# Searching among crystals of space group P2/m for a crystal with a chosen band gap

Which of 11 crystals of space group P2/m has a band gap of 3.807 eV, to within 0.200 eV? The band gap is calculated for one candidate after another with SCAN in VASP. Below, each candidate is listed with its known mean atomic mass.

| candidate | mean atomic mass (u) |
|---|---|
| BaSrZrHfO6 | 59.07 |
| WMo3 | 117.92 |
| AlCu2Pt | 87.29 |
| LuYO3 | 62.37 |
| HfCrCuSe4 | 87.13 |
| HfMo3N4 | 65.30 |
| Ca2Mg4Se3S3 | 42.54 |
| HfTaNb2N4 | 75.16 |
| LaYO3 | 55.16 |
| LaLuF6 | 53.48 |
| Hf3TiO8 | 59.28 |

For crystals of space group P2/m, earlier results indicate that band gap mostly falls where mean atomic mass is higher. The search uses this to pick candidates.

For the first candidate, WMo3, the band gap comes out at 0.000 eV.

Since the result is too low, HfCrCuSe4 is chosen next for its lower mean atomic mass of 87.13 u, and it gives 0.283 eV.

The value lies below the target. A candidate with a lower mean atomic mass is needed. BaSrZrHfO6, at 59.07 u, gives 3.893 eV.

Here the result is within the tolerance around the target 3.807 eV, so this is the crystal sought.